The mean nearest-neighbour distance of OsO2 (rutile) as a function of the biaxial strain in the (001) plane

We seek the biaxial strain in the (001) plane at which OsO2 (rutile) attains a mean nearest-neighbour distance of 1.973 Å, within 0.002 Å, using PET-OMAD-S calculations in UPET. Calculations are, however, available only at 0, +1, +2 and +3 %, so the answer must be drawn from these settings alone.

Starting at +2 %, one obtains 1.967 Å. +3 % is the setting taken next. The reasoning is straightforward: the value is at present too low, and stretching a crystal usually moves its atoms apart. At +3 % the calculation gives 1.974 Å. This agrees with the target of 1.973 Å to within the tolerance, and the search ends after two runs. By interpolation, the setting that gives precisely 1.973 Å is about +2.86 %.